We want to find the pressure at which Cs2AgBiBr6 (Fm-3m) has a width of the top valence band of 1.00 eV, give or take 0.05 eV. To get there we run PBEsol calculations in the unnamed plane-wave code. The settings we can run are -2, -1, 0, 0.3, 0.7, 1.5, 3, 5, 7.5 and 10 GPa, and those are the only ones available to us.

At 0 GPa, our first calculation comes out at 1.27 eV. The result is too high, and we need a second point to know which way to move. At -1 GPa we get 1.14 eV. A straight line through the last two runs reaches the target at about -2.08 GPa. The nearest setting we can use is -2 GPa, and it gives 0.98 eV. This is close enough to 1.00 eV, and we can stop after three runs.